We want to find the biaxial strain in the (100) plane at which Al3BAs4 (Amm2) has a mean nearest-neighbour distance of 2.294 Å, within 0.003 Å. The runs are done with PET-OMat-S+D3(BJ) in UPET. Keep in mind that calculations are available only at -1.5, 0, +1.5 and +3 %, so the answer has to be one of these settings.

We start at 0 % and obtain 2.275 Å. So far the result is too low. Recall that stretching a crystal usually moves its atoms apart. Following that, we try +3 % next and obtain 2.312 Å. A straight line through the last two runs reaches the target at about +1.5 %. The nearest available setting is +1.5 %, which gives 2.292 Å. This meets the target of 2.294 Å within the tolerance, so no further runs are needed.